Determination of the strain along [0001] under uniaxial stress required for a target volume per atom in Cd5Te2SeS2 (R3m)

The aim was to identify the strain along [0001] under uniaxial stress at which Cd5Te2SeS2 (R3m) has a volume per atom of 27.96 Å³, within 0.01 Å³. To this end, LDA calculations were carried out with SIESTA 5.4.2. Runs can be performed only at the settings -2.25, -1.5, -0.75 and 0 %, and no intermediate values are accessible.

A first run at 0 % gave 28.18 Å³. The value obtained so far was too high. Since stretching a crystal usually gives it more volume, the search moved to -1.5 %, which gave 28.03 Å³. Linear estimation from the last two runs gives approximately -2.20 %. The calculation was therefore performed at -2.25 %, the nearest setting available, and gave 27.96 Å³. This is within the tolerance, and the search was therefore ended.

For reference, the runs discussed above are tabulated below in the order in which they were made.

<table>
<tr><th>strain (%)</th><th>volume per atom (Å³)</th></tr>
<tr><td>0</td><td>28.18</td></tr>
<tr><td>-1.5</td><td>28.03</td></tr>
<tr><td>-2.25</td><td>27.96</td></tr>
</table>